This section looks at the minimum optical phonon frequency of MnGa (P4/mmm). We look for the pressure where it equals 199.9 cm⁻¹, within 1.0 cm⁻¹. All runs use PBE in Quantum ESPRESSO. Only the following settings are possible for the runs: 0, 3, 6 and 9 GPa.

We begin with a run at 0 GPa. It gives 182.1 cm⁻¹.
The search started at one end of the range, and the result was too low. That leaves only the settings on one side. I chose 6 GPa for the next run. The result was 199.6 cm⁻¹.
This is within the tolerance of the target, so the search ends.